**Finding the biaxial strain in the (0001) plane at which Ti3VC2N2 (R3m) has the desired density**

At what biaxial strain in the (0001) plane does the density of Ti3VC2N2 (R3m) reach 5.59 g/cm³, within 0.02 g/cm³? This is determined by calculations with PBEsol in VASP. The runs are restricted to the settings -4.5, -3, -1.5 and 0 %. Intermediate values cannot be computed.

The search begins at 0 %, with a result of 5.48 g/cm³. As stretching a crystal usually lowers its density, and the present result is too low, the setting -1.5 % lies on the appropriate side. Its run gives 5.59 g/cm³. The result lies within the tolerance of the target value, so the search is complete after two runs.